Here we search 12 crystals of space group R3m for one with a maximum zone-centre phonon frequency without LO shift of 556.1 cm⁻¹, with a tolerance of 20.0 cm⁻¹. Each step is a SevenNet-l3i5 calculation in SevenNet 0.13.0 for a single candidate.

From earlier calculations, we already know the bulk modulus of each candidate. They are listed here.

| candidate | bulk modulus (GPa) |
|---|---|
| TiSi4C5 | 175 |
| GePb2C | 42 |
| ScInCdO4 | 132 |
| Al2TeC | 66 |
| AlInBiAs | 41 |
| Zn2Cd2Te3Se | 41 |
| Ti2NbCr2N5 | 272 |
| Ga2In3Sb3As2 | 40 |
| Al3Ga2Sb2P3 | 63 |
| Hf4CrCN4 | 233 |
| ZrHf4CN4 | 259 |
| MgZn4Se5 | 54 |

Earlier results tell us something helpful about crystals of space group R3m: those with a higher bulk modulus mostly have a higher maximum zone-centre phonon frequency without LO shift. We let this guide the search. We start with Ti2NbCr2N5. The calculation gives 651.4 cm⁻¹. We are above the target, so we go to Hf4CrCN4, whose bulk modulus of 233 GPa is lower. This gives 565.8 cm⁻¹. This crystal matches the target closely enough, and the search is complete.